At which pressure does H4C5 (P2_1/c) reach a band gap of 3.15 eV, within 0.01 eV? We answer that by running r2SCAN+D3(BJ) calculations in the unnamed code. The runs are limited to 0, 0.5, 1 and 1.5 GPa, with nothing in between.

We start at 0 GPa and get 3.21 eV. Too high on the first try, and that was at the end of the range, so there is nothing further in that direction. We go to 0.5 GPa, which comes out at 3.15 eV. This result meets the target within the tolerance, and with two runs made, we're finished.